This search determines the pressure that brings the change in volume per atom of Mg3Ag2P2S (P4/mmm) to -11.07 %, within 0.40 %. Calculations use PET-OMAD-S and are performed in UPET. Runs are available only at the following settings: 4, 8, 12 and 16 GPa.

Run 1, at 16 GPa: -13.46 %. First run: boundary setting, value too low. Consequently only one direction is open. The next run, with 8 GPa, returns -8.01 %.

Assuming a linear dependence between the last two runs gives 12.5 GPa. The closest setting available, 12 GPa, yields -10.95 %. The tolerance is met. No further runs are made.